The target is a minimum direct gap of 1.83 eV for Sn4SeS7 (P3m1), to within 0.01 eV. Runs with HSE06@PBE in GPAW at different values of the biaxial strain in the (0001) plane are used to locate it. These calculations start from structures that had previously been relaxed with PBE+D3(BJ). The calculations are restricted to the following settings: -1.2, 0, +1.2 and +2.4 %.

At 0 %, the starting point, the result is 1.92 eV.

The value is above the target. Since one run alone does not indicate the direction, we try −1.2 %, which gives 1.96 eV.

A straight line through the last two runs reaches the target at about +2.7 %. The nearest available setting is +2.4 %, which gives 1.73 eV.

Based on a linear estimate through the last two runs, the target should lie at about +0.8 %. At +1.2 %, the nearest available setting, the result is 1.83 eV.

This is within the tolerance of the target, so the search ends here.